Pressure as a route to a target band gap in InCuO2 (P6_3/mmc)

This search looks for the pressure at which the band gap of InCuO2 (P6_3/mmc) equals 0.45 eV, to within 0.01 eV. All runs are done with PBE in ABINIT. Before these calculations, the structures had been relaxed with PBEsol. A run can be set up at 0, 2, 4 and 8 GPa, but not at any other setting.

At 8 GPa, the first value is 0.55 eV.
The result of the first run, taken at an end of the available settings, is too high. This leaves the settings on one side only. With 2 GPa, the calculation gives 0.42 eV.
A straight line through the last two runs reaches the target at about 3.4 GPa. The nearest available setting is 4 GPa, which gives 0.47 eV.
No available setting meets the target. The neighbouring settings 2 GPa and 4 GPa give results on either side of 0.45 eV, but both miss the tolerance. Closest is 4 GPa, at 0.47 eV. Linear interpolation puts the target at about 3.2 GPa.